We search 13 crystals of space group P3m1 for one with a band gap of 2.41 eV within 0.08 eV, calculating band gap with PBEsol0 in VASP for one candidate at a time. The calculations used structures relaxed at the PBEsol level. The candidates and their known mean atomic mass:

| candidate | mean atomic mass (u) |
|---|---|
| Al2GaN3 | 27.6 |
| TiSiC2 | 25.0 |
| ZnCdO2 | 52.4 |
| Al2InAsP2 | 50.9 |
| Al2InN3 | 35.1 |
| GaIn2As3 | 87.4 |
| ScCuS2 | 43.2 |
| In2AsP | 83.9 |
| YGa4InN6 | 47.2 |
| YScInN3 | 48.5 |
| Zn2Cd2SeS3 | 66.3 |
| Al2GaIn3Sb6 | 99.9 |
| Al2GaAs3 | 58.1 |

Earlier results for crystals of space group P3m1 show that a higher mean atomic mass mostly accompanies a smaller band gap. This trend guides the choice of candidates.

The first calculation, for In2AsP, yields 1.54 eV. The result is too low. Next is a crystal with a lower mean atomic mass: Zn2Cd2SeS3, with 66.3 u. It gives 2.39 eV. With this result, the crystal matching the target of 2.41 eV is found.